**A wanted band gap within a set of crystals that contain selenium**

The task is to find, among 9 crystals that contain selenium, one whose band gap is 5.6 eV to within 0.1 eV. Each candidate is calculated in turn with Hartree-Fock in VASP 6.6.1. Keep in mind that the structures were not relaxed with the same method: the relaxation was done with HSE06+D3. The mean atomic mass of all candidates is known beforehand and is given in the table.

| candidate | structure | mean atomic mass (u) |
|---|---|---|
| WMoSe4 | Amm2 | 99 |
| Bi4Te3SeS2 | Cm | 136 |
| Sb2TeSe2 | R3m | 106 |
| WMoSe4 | Pm | 99 |
| Bi2Se2S | R-3m | 122 |
| Bi2TeSeS | C2/m | 131 |
| Bi4TeSe3S2 | Cm | 126 |
| SeC | Pnma | 45 |
| HfSe2 | R-3m | 112 |

Earlier results for crystals that contain selenium show that those with a higher mean atomic mass mostly have a smaller band gap. We use this to guide the choice.

1. We begin with Bi2TeSeS, which gives 5.4 eV.
2. To bring the result up, we pick a crystal with a lower mean atomic mass, namely Bi4TeSe3S2 at 126 u. The calculation gives 5.4 eV.
3. That is too low, so we turn to a crystal with a lower mean atomic mass: Bi2Se2S, with 122 u. It gives 5.6 eV.

This crystal is the one we were looking for, since its result lies within the tolerance of the target.